The target is a volume per atom of 13.23 Å³, within 0.30 Å³. There are 12 crystals of space group P-4m2 that contain palladium to choose from. Candidates are calculated one by one, using PBEsol in Quantum ESPRESSO. The table lists the mean atomic mass of each candidate. These values are already known.

```
candidate   mean atomic mass (u)
FePd3Pt4                  144.43
MnCoNi3Pd3                 76.15
MnFe3CoPd3                 75.08
FeCo3Ni3Pd                 64.39
NiPd2PtSi2                 87.13
Cu7Ag2Pd3                  81.65
ZrTiPd2Sn2                 98.23
Sc2NiPdSb2                 83.09
CoNi3PdPt3                115.83
MnFeNi3Pd3                 75.77
Ti2PdPtGe2                 90.42
MnCoPd3Pt3                127.30
```

For crystals of space group P-4m2 that contain palladium, earlier results link two properties. When the mean atomic mass is higher, the volume per atom is mostly larger. The search follows this trend.

Start with FeCo3Ni3Pd. The calculation gives 11.07 Å³. The result is below the target. A crystal with a higher mean atomic mass is needed. Sc2NiPdSb2 has a mean atomic mass of 83.09 u, and it gives 19.53 Å³. The last two results define a straight line. That line meets the target at a mean atomic mass near 69.16 u. So MnFe3CoPd3 is next, at 75.08 u. It yields 12.92 Å³. Use a straight line through the two latest results. It suggests a mean atomic mass of about 75.46 u. The nearest candidate left is MnFeNi3Pd3, at 75.77 u. It gives 12.53 Å³. MnFeNi3Pd3 shows the limits of the guide. Its result is further from the target. The mean atomic mass does not explain everything. The search goes on. Since the value fell short of the target, Cu7Ag2Pd3 was chosen for its higher mean atomic mass of 81.65 u. Its result was 13.09 Å³. That is close enough to 13.23 Å³. So this crystal is the answer. It took five runs.